### Tuning the mean nearest-neighbour distance of AuSn (NiAs type) by thickness of a film with (10-10) faces

We seek the thickness of a film with (10-10) faces for which the mean nearest-neighbour distance of AuSn (NiAs type) equals 2.7900 Å within 0.0020 Å. The calculations are done with PBEsol using VASP 6.6.1. The set of possible settings was limited to 3.8, 7.5, 11.3 and 15 Å.

We begin at 7.5 Å. The result is 2.7768 Å.

This undershoots the target. To learn which way to move, we try 15 Å. The result is 2.7912 Å. This is close enough to the target value of 2.7900 Å. The search therefore ends.